To find a crystal with a gap between filled and empty levels of 0.73 eV (within 0.04 eV) among 10 palladium-doped crystals, I ran PBE calculations in VASP, one candidate after another. For each candidate, the distance to the site's neighbours is known from earlier work, and I've listed it below.

| candidate | crystal structure | defect | mean distance to neighbours (Å) |
|---|---|---|---|
| SnO2 | I4_1/amd | Pd-doped, cell of 30 atoms | 2.037 |
| HfTiO4 | Pmma | Pd-doped, cell of 24 atoms | 2.026 |
| SiGeO4 | Cmmm | Pd-doped, cell of 24 atoms | 1.974 |
| Cu3AsS4 | Pmn2_1 | Pd-doped, cell of 32 atoms | 2.368 |
| Li2TaNbO6 | R3 | Pd-doped, cell of 40 atoms | 2.348 |
| RbHfCuN2 | P-4m2 | Pd-doped, cell of 30 atoms | 2.263 |
| RbKPt4Se6 | R3m | Pd-doped, cell of 24 atoms | 2.555 |
| ZrO2 | Pnma | Pd-doped, cell of 24 atoms | 1.982 |
| PtAs2 | Pa-3 | Pd-doped, cell of 24 atoms | 2.530 |
| TiO2 | Pnma | Pd-doped, cell of 24 atoms | 1.965 |

I chose candidates with one trend in mind: in earlier results for palladium-doped crystals, those with a larger distance to the site's neighbours tend to have a smaller gap between filled and empty levels.

For Pd-doped Cu3AsS4, the first candidate, the gap between filled and empty levels came out as 0.00 eV. Too low, so I moved to a crystal with a smaller distance to the site's neighbours, namely Pd-doped ZrO2 (1.982 Å), which gave 0.72 eV. This crystal fits the target, so no further candidates needed checking.